Our task is to find the strain along [100] under uniaxial stress at which SbO2 (C2/c) has a minimum optical phonon frequency of 77.5 cm⁻¹, within 0.7 cm⁻¹. We shall do this by running PBEsol calculations in the unnamed plane-wave code. Only the following settings are available for the runs: -3, -1.5, 0, +1.5 and +3 %.

At 0 %, the first run comes out at 82.5 cm⁻¹. Too high, then. One run alone does not show the direction, so we also run at -1.5 %, which gives 84.7 cm⁻¹.

Fitting a straight line to the last two runs puts the target at about +3.4 %. Running at the nearest available setting, +3 %, we obtain 76.3 cm⁻¹. The target lies between the results at 0 % and +3 %, so we try +1.5 %, which lies between them. It gives 79.6 cm⁻¹. The search stops here without a setting that works. For +1.5 % and +3 %, which sit side by side among the available settings, the results lie either side of 77.5 cm⁻¹ but both fall outside the tolerance. The better of the two is +3 %, at 76.3 cm⁻¹. A straight line between them crosses the target at about +2.5 %.